**Finding a target band gap among crystals that contain gallium**

To find, among 9 crystals that contain gallium, the one with a band gap of 0.59 eV, within 0.10 eV, I calculated the candidates one by one using revPBE in Quantum ESPRESSO. The crystal structures themselves had been relaxed beforehand with PBE. For every candidate the mean atomic mass was already available, as the table below shows.

| candidate | structure | mean atomic mass (u) |
|---|---|---|
| Sc4GaIn2N7 | Imm2 | 41 |
| Al3GaIn2N6 | P3m1 | 39 |
| Ga5Sb2AsP2 | P1 | 73 |
| Al2GaInO6 | R3 | 33 |
| Zr6Ga2Ag | P-62m | 88 |
| Sc2AlGaO6 | R3 | 28 |
| ScGa3O6 | Cm | 35 |
| Ga3As2P | P3m1 | 65 |
| GaIn5Sb5P | Cm | 107 |

Among crystals that contain gallium, a higher mean atomic mass has mostly gone with a smaller band gap in earlier results, which helped decide which candidate to try. To begin with I took ScGa3O6, which gave 2.70 eV. That is too high, so next I took a crystal with a higher mean atomic mass: Ga3As2P, whose mean atomic mass is 65 u. It gave 0.59 eV. That makes this crystal the one being looked for, and the search stops here.